Determination of the share of In replaced by Al at which In2AsP (Cm) attains a target mean nearest-neighbour distance

For In2AsP (Cm), the share of In replaced by Al giving a mean nearest-neighbour distance of 2.4283 Å, with a tolerance of 0.0080 Å, was searched for. The calculations were carried out at the PET-OMAD-S+D3(BJ) level using UPET. For this search, computations are limited to the settings 0, 25, 62.5, 75 and 100 %.

The first run, at 75 %, gave 2.3911 Å.

With the value below the target and only one run available, a second point was required. At 62.5 %, 2.4076 Å was obtained.

The direction of the last step was correct, but a larger change was required. At 25 %, 2.4467 Å was obtained.

No setting is found that meets the tolerance. The results for the neighbouring settings 25 % and 62.5 % enclose the target of 2.4283 Å without reaching it closely enough. The best result, 2.4467 Å, is recorded for 25 %. Linear interpolation gives about 43 % as the point where the target would be met.